## A crystal with a target minimum direct gap among crystals that contain lead

Among 10 crystals that contain lead, the aim is one with a minimum direct gap of 2.28 eV, within 0.10 eV. Candidates are calculated one after another with HSE06@PBE in GPAW. The structures used here were relaxed beforehand with PBE.

The candidates and their known mean atomic masses are as follows.

```
candidate,structure,mean atomic mass (u)
Cd4PbSe5,Imm2,105.2
Mg3PbTe2Se2,Pm,86.7
Ca2PbF6,P-3m1,44.6
SrPbCl4,R-3m,72.8
CsLiPb2Cl6,P4/mmm,76.7
Pb2Br2O,Cmmm,118.0
Pb3Se2S,Immm,135.3
TaPbAsO6,P312,62.1
CaAl4PbS8,P422,43.7
HfPbS3,Pnma,96.4
```

The choice of candidates rests on earlier results for crystals that contain lead: those with a higher mean atomic mass mostly have a smaller minimum direct gap.

For SrPbCl4, the first candidate, the result is 5.24 eV.

Since the value is too high, the next choice is Pb3Se2S, whose mean atomic mass is higher at 135.3 u. The result is 0.77 eV.

A linear estimate through the last two results puts the mean atomic mass at about 114.2 u. The nearest remaining crystal, Pb2Br2O at 118.0 u, gives 2.29 eV.

This is the crystal in question. The search is finished after three runs.